A target shear modulus among crystals that contain antimony

The task is to pick, from 12 crystals that contain antimony, one with a shear modulus of 57 GPa, allowing 1 GPa either way. The shear modulus of each candidate is calculated with PBEsol in the unnamed code, one at a time.

The following table gives, for each candidate, the volume per atom found in earlier calculations.

| candidate | structure | volume per atom (Å³) |
|---|---|---|
| LiSbSe2 | I4_1/amd | 22.390 |
| In6SbAsP4 | C222 | 27.236 |
| Zn2Sn2SbP3 | C2 | 24.201 |
| AlInSbAs | P3m1 | 28.590 |
| In4SbP3 | P-43m | 27.548 |
| AlGaInSb3 | Cm | 30.629 |
| In4Sb3P | P-43m | 32.142 |
| ZnSnSbP | Cc | 26.247 |
| GaIn5Sb6 | P3m1 | 33.635 |
| ZnSiSbAs | I2_12_12_1 | 24.095 |
| Al4SbAs3 | Pm-3m | 19.424 |
| LiYRhSb | F-43m | 17.659 |

A useful guide here comes from earlier results for crystals that contain antimony. In these, a larger volume per atom is mostly found together with a lower shear modulus, and we chose candidates accordingly.

First we calculate ZnSiSbAs, which gives 37 GPa. The result is below the target. Following the rule of thumb, we turn to a smaller volume per atom and try LiYRhSb (17.659 Å³), which gives 56 GPa. With this result the crystal meets the requirement, and the search stops.